Calculations with PBEsol, run in Quantum ESPRESSO, are used to locate the strain along [0001] under uniaxial stress at which the band gap of AlBSbP (P3m1) comes to 0.56 eV, with a tolerance of 0.01 eV. Calculations are available at 0, +0.8, +1.6 and +2.4 % and at no other settings.

A first calculation is made at 0 % and returns 0.60 eV.

The first run was placed at one end of the range of settings, and its result came out too high. Only settings on one side are left to try, so the search moves to +0.8 %, which gives 0.56 eV. That is close enough to the target of 0.56 eV, so no further run is needed.